### Finding the pressure at which Ga3AlAs4 (P3m1) reaches a target volume per atom

We sought the pressure at which the volume per atom of Ga3AlAs4 (P3m1) reaches 22.5 Å³, within 0.1 Å³, using PET-MAD-S 1.6 calculations in UPET 0.3.1. Within this study, runs can be made at 0, 1, 2, 3 and 4 GPa and at no other setting.

The first run, at 0 GPa, gives 22.9 Å³. At this stage the result was too high. It is known that pressure lowers the volume per atom, so 1 GPa was chosen next, giving 22.5 Å³. Since this result is within the tolerance, no further runs were needed. In total, the search took two runs.